We want the strain along [100] under uniaxial stress at which Au7Pd (Cmmm) has a volume per atom of 16.621 Å³, give or take 0.005 Å³, and find it with EAM in LAMMPS. The set of possible runs is fixed: -3, -2, -1 and 0 %.

The search begins with a run at 0 %, giving 16.691 Å³. So far the result is too high, and we know that stretching a crystal usually gives it more volume. That points to -2 % as the next setting. It gives 16.635 Å³. Since the last step fell short of the target while moving the right way, we continue to -3 %. The result is 16.609 Å³. No setting meets the tolerance. The target of 16.621 Å³ lies between the results for -3 % and -2 %, which are neighbours among the available settings, but neither is close enough. The nearer of the two is -3 %, at 16.609 Å³. A straight line between the two results reaches the target at about -2.5 %.

All of the runs above are collected in the following table, in the order in which they were made.

```
strain (%)  volume per atom (Å³)
0                         16.691
-2                        16.635
-3                        16.609
```